Target: a volume per atom of 11.049 Å³ for Si2GeN4 (Pm), within 0.008 Å³. Setting varied: strain along [100] under uniaxial stress. Method: PBEsol in VASP. The data set covers -1.6, -0.8, 0, +0.8 and +1.6 % and no other settings.

The search begins at 0 %, with a result of 11.081 Å³.

So far the result is too high. We know that stretching a crystal usually gives it more volume. This points to −0.8 %, which gives 11.045 Å³.

This matches the target of 11.049 Å³ within the tolerance. The search stops after two runs.

For exactly 11.049 Å³, interpolation between the runs gives about −0.711 %.